This part looks for the share of Cd replaced by Hg that gives CdTe (zinc blende) a maximum zone-centre vibration frequency of 172.2 cm⁻¹, within 2.0 cm⁻¹. All runs use Stillinger-Weber in LAMMPS 22 Jul 2025. We can only run the calculation at 0, 25, 50, 75 and 100 %.

Our first run is at 50 % and gives 193.6 cm⁻¹. That is too high, and one run does not tell us which way to go, so we try a second run at 0 %. It gives 203.8 cm⁻¹. The last step went the wrong way, so we go to the other side, to 100 %. That gives 170.8 cm⁻¹. With that, the result is within the tolerance and the search is done. For reference, interpolation between the runs gives about 96.9 % for exactly 172.2 cm⁻¹.

All of the runs mentioned above are gathered in the following table, in the order they were made.

| share replaced (%) | max. vibration at Γ (cm⁻¹) |
|---|---|
| 50 | 193.6 |
| 0 | 203.8 |
| 100 | 170.8 |